To find the pressure giving ZnCdSn2O4 (Imm2) a band gap of 0.818 eV (tolerance 0.030 eV), a series of r2SCAN+D3(BJ) calculations was run in VASP. Settings other than 0, 1.5, 3 and 6 GPa cannot be run.

At 1.5 GPa, the calculated value is 0.875 eV.

The value lies above the target. To fix the direction, a further run at 3 GPa is made. It gives 0.737 eV.

Of the available settings, 1.5 GPa and 3 GPa are neighbours whose results lie on either side of the target of 0.818 eV, both outside the tolerance. 1.5 GPa gives the closest value, 0.875 eV. The target would be reached at about 2.1 GPa on a straight line between the two results.